## Crystals that contain carbon: screening by effective hole mass

This record asks which of 13 crystals that contain carbon has an effective hole mass of 0.14 mₑ, to within 0.03 mₑ. The effective hole mass is calculated for one candidate at a time with LDA in Quantum ESPRESSO. All structures were relaxed with PBEsol in an earlier step, and were not relaxed again for these calculations. Values of band gap from earlier calculations are listed for every candidate below.

| candidate | band gap (eV) |
|---|---|
| SiC (zinc blende) | 1.3 |
| HfSiC2 (P6_3mc) | 1.0 |
| LiGaC (P6_3/mmc) | 1.1 |
| SnC (zinc blende) | 0.8 |
| ZrSn3C4 (P-43m) | 1.6 |
| GeC5 (P3m1) | 0.9 |
| LiBC (P6_3/mmc) | 0.8 |
| GeC (zinc blende) | 1.6 |
| B2CS (R3m) | 0.8 |
| HfSiC2 (P3m1) | 1.2 |
| LiInC (P6_3/mmc) | 0.4 |
| ZnCO3 (R-3c) | 3.6 |
| Si2SnC3 (Cmc2_1) | 2.4 |

Among crystals that contain carbon, a larger band gap has mostly gone with a larger effective hole mass in earlier results. The search used this as a guide.

The search begins with LiBC, whose effective hole mass comes out at 0.61 mₑ. To bring the value down, a candidate with a smaller band gap is needed. LiInC, whose band gap is 0.4 eV, gives 0.12 mₑ. This crystal meets the target within the tolerance, and the search finished after two runs.